Target: a formation energy of -2.94 eV/atom, within 0.03 eV/atom. Candidates: 11 crystals that contain barium. Each is calculated in turn with SevenNet-0, using SevenNet.

Earlier calculations give the volume per atom of each candidate:

```
candidate,structure,volume per atom (Å³)
BaSrZrHfO6,Pmmm,14.8
Ba4ZrHfPb2O12,P4/mmm,15.7
Ba2LaNbO6,P4/mmm,17.0
Ba3HfTi2O9,P-3m1,13.7
BaLiBi,P-6m2,34.3
Ba3Sc2O5F2,I4/mmm,16.6
Ba3SrNb2O9,P-3m1,16.4
Ba2CaHf3O9,P-3m1,14.5
Ba3TiO5,I4/mcm,18.4
Ba2NaLaTi4O12,P4/mmm,12.5
Ba3Sc2HfO9,P-3m1,15.0
```

The choice uses a trend from earlier results for crystals that contain barium: where the volume per atom is larger, the formation energy is mostly higher.

The search starts with Ba2CaHf3O9, which gives -3.37 eV/atom.

To raise the result, the next crystal has a larger volume per atom: Ba3TiO5, 18.4 Å³, giving -2.95 eV/atom.

This matches the target of -2.94 eV/atom, so this crystal is the one sought. The search ends after two runs.